### Searching crystals that contain iodine for a wanted mean nearest-neighbour distance

Which of 10 crystals that contain iodine has a mean nearest-neighbour distance of 3.05 Å, within 0.04 Å? The mean nearest-neighbour distance is calculated with SevenNet-0+D3(BJ) in SevenNet 0.13.0, one candidate at a time. Each candidate's mean atomic mass is given below. It does not need to be calculated:

| candidate | structure | mean atomic mass (u) |
|---|---|---|
| LaYGeI2 | R3m | 110.8 |
| CdI2O6 | P2_12_12_1 | 51.4 |
| SbI3F8 | P-1 | 54.5 |
| SbAsI6 | R3 | 119.8 |
| NaMgHI2 | P2/m | 60.4 |
| SbI3Cl2F6 | P-1 | 57.3 |
| BaZrI2O2 | P4mm | 85.7 |
| SbI3Cl8 | P-1 | 65.5 |
| CsRbPtI6 | F-43m | 130.5 |
| BaIF | P4/nmm | 94.4 |

In earlier results for crystals that contain iodine, crystals with a higher mean atomic mass mostly show a larger mean nearest-neighbour distance. That is the rule used here to select candidates.

We start with BaIF. Its mean nearest-neighbour distance comes out as 3.00 Å. The result is too low, so the search moves to a higher mean atomic mass. For LaYGeI2, with 110.8 u, the value is 3.05 Å. Here the search ends, since this is the crystal we wanted.